# Density of CaMg2Sb2 (P-3m1) as a function of pressure

The target is a density of 4.472 g/cm³ for CaMg2Sb2 (P-3m1), within 0.030 g/cm³. The setting to vary is the pressure. Each run uses PET-OMAD-S in UPET 0.3.1. The choice of setting is limited to 0, 2, 4, 6 and 8 GPa.

The calculation at 0 GPa comes first. It gives 3.985 g/cm³. The result is too low. Recall that pressure raises the density. We therefore try 2 GPa and get 4.170 g/cm³. The last two runs give a straight line. It reaches the target at about 5.3 GPa. We run at 6 GPa, the nearest setting, and get 4.479 g/cm³. That is close enough. The search took three runs.